# Target mean nearest-neighbour distance for YGaIn2N4 (Pm): scan of pressure

Calculations with r2SCAN in VASP determine the pressure that brings the mean nearest-neighbour distance of YGaIn2N4 (Pm) to 2.059 Å within 0.001 Å. Of all settings, only 0, 1.5, 3 and 6 GPa can be used for runs.

First run at 0 GPa gives 2.073 Å. It is known that pressure usually brings the atoms closer together. With the value too high, this favours 1.5 GPa, which gives 2.066 Å. A straight line through the last two results points to about 3.0 GPa. The nearest setting, 3 GPa, gives 2.059 Å. The search is complete after three runs, as this result lies within tolerance.